**Finding the biaxial strain in the (100) plane that gives PdIrGe (P4/nmm) a chosen volume per atom**

Calculations with PBEsol in VASP 6.6.1 are used to find the biaxial strain in the (100) plane at which PdIrGe (P4/nmm) has a volume per atom of 15.62 Å³. A deviation of up to 0.02 Å³ is accepted. Runs can only be done at -1, 0, +1 and +2 %.

Starting at +1 %, the calculation gives 15.52 Å³.

The current result is too low, and stretching a crystal usually gives it more volume. The search therefore continues with +2 %, which gives 15.62 Å³. That meets the target within the tolerance, so the search finishes with two runs.